Which of 12 crystals of space group Pmm2 has an effective hole mass of 0.53 mₑ within 0.06 mₑ? Candidates are calculated one after the other with r2SCAN in GPAW 26.7.0. Values of band gap for each candidate, from earlier calculations, are listed below.

| candidate | band gap (eV) |
|---|---|
| Ga4SbAs3 | 0.52 |
| AlCuSeS | 1.52 |
| Ta2O5 | 2.48 |
| MgCdHg2S4 | 1.10 |
| Ta3NbO10 | 2.24 |
| ZrHf2GeO8 | 4.43 |
| ZnPbSeS | 0.64 |
| MgCdSnO3 | 0.79 |
| ScCuSeS | 1.36 |
| Ba2ScTaO6 | 1.77 |
| ZnCdSnO3 | 0.66 |
| Mg2Cd2Te2SeS | 1.64 |

Among crystals of space group Pmm2, a larger band gap has mostly been found together with a larger effective hole mass in earlier results. This trend is used to select candidates.

The first candidate is Ta3NbO10. Its effective hole mass comes out as 1.82 mₑ. Since the value is above the target, ZnPbSeS is chosen next for its smaller band gap of 0.64 eV. It yields 0.54 mₑ. The crystal therefore matches the target, and no further candidates are needed.